## Finding the pressure that gives H5C9SClO (P-1) a target band gap

The aim of this search is to find the pressure at which the band gap of H5C9SClO (P-1) reaches 1.43 eV, within 0.01 eV. Each run is an r2SCAN+D4 calculation in the unnamed code. No run can be made at settings other than 0, 2, 4 and 8 GPa.

At 8 GPa, the first calculation gives 1.14 eV. The first run used the setting at one end of the available range, and its result was too low. Only settings on one side of it remain, so the next run uses 2 GPa, which gives 1.32 eV. The last two results define a straight line that reaches the target at about −1.7 GPa. Since the closest setting available is 0 GPa, the next run uses it and gives 1.43 eV. The search is complete after three runs, because this value is within the tolerance.